Selecting from films that contain antimony by minimum direct gap

To find a minimum direct gap of 1.2 eV within 0.1 eV among 8 films that contain antimony, candidates are calculated one at a time with LDA in the unnamed code.

Previously calculated mean nearest-neighbour distances of the candidates are given in the table below.

```
candidate         crystal structure                     film  mean nearest-neighbour distance (Å)
Ga2SbAs(110)                      –   9 Å, As at the surface                               2.4952
Al2InBSb4(11-20)                R3m                    8.4 Å                               2.5004
In3Sb2As(110)                     –  14 Å, As at the surface                               2.7103
Li3Sb(11-20)               P6_3/mmc                    9.1 Å                               2.6172
In3Sb2P(110)                      –   14 Å, P at the surface                               2.6695
K3Sb(110)                     Fm-3m                   14.5 Å                               3.4310
GaInSbAs(11-20)                 R3m                    4.3 Å                               2.4947
InSb(110)               zinc blende                   13.7 Å                               2.7827
```

Among films that contain antimony, a larger mean nearest-neighbour distance has mostly gone with a smaller minimum direct gap in earlier results. The choice is guided by this.

1. Li3Sb(11-20) comes first and gives 0.7 eV.
2. The value falls short of the target, so GaInSbAs(11-20), with a smaller mean nearest-neighbour distance of 2.4947 Å, comes next and gives 1.4 eV.
3. A straight line through the last two points gives a mean nearest-neighbour distance of about 2.5297 Å. We take Al2InBSb4(11-20), whose mean nearest-neighbour distance of 2.5004 Å is nearest among those left, and obtain 0.7 eV.
4. Being too low, the result calls for a smaller mean nearest-neighbour distance. Ga2SbAs(110), with 2.4952 Å, gives 0.7 eV.

The search stopped without a match. A mean nearest-neighbour distance between 2.4947 Å and 2.4952 Å would be expected from the results and the guiding rule, but no candidate left to try falls in that range. The value closest to it was 1.4 eV, obtained for GaInSbAs(11-20).